**Matching a prescribed elastic constant C11 within a set of crystals that contain aluminium**

I want to find, among 11 crystals that contain aluminium, one with an elastic constant C11 of 444.8 GPa, within 10.0 GPa. I compute the candidates one after another with LDA in VASP. From earlier calculations I already have the formation energy for every candidate:

| candidate | structure | formation energy (eV/atom) |
|---|---|---|
| Al2AsP | R3m | -0.5286 |
| Sc2AlN3 | P-3m1 | -2.0271 |
| AlInO3 | R32 | -2.6250 |
| Al5SbAs2P2 | I-4m2 | -0.4195 |
| Al5Ni2Cu2Pt | P3m1 | -0.5195 |
| AlGaAu2O4 | R-3m | -1.8561 |
| AlAgGe | half-Heusler | 0.1028 |
| Al2AuPd | Heusler | -0.6320 |
| AlFe | CsCl type | -0.4516 |
| AlGa2Sb3 | P3m1 | -0.1229 |
| Al5GaN6 | P31m | -1.5863 |

For crystals that contain aluminium, earlier results show the formation energy and the elastic constant C11 mostly moving in opposite directions: a higher formation energy, a lower elastic constant C11. I choose the candidates with this in mind.

I start with AlGa2Sb3. Its elastic constant C11 comes out as 104.6 GPa. The value is below the target. I move to Sc2AlN3, whose formation energy is lower (-2.0271 eV/atom), and obtain 474.6 GPa. Drawing a straight line through the last two results gives a formation energy of about -1.8737 eV/atom for the target. Of those left, AlGaAu2O4 is closest, at -1.8561 eV/atom. The result is 307.5 GPa. Outcome: no crystal found. The window for the formation energy set by the results and the search rule runs from -2.0271 eV/atom to -1.8561 eV/atom, and I have no untried candidate inside it. Closest result: Sc2AlN3, 474.6 GPa.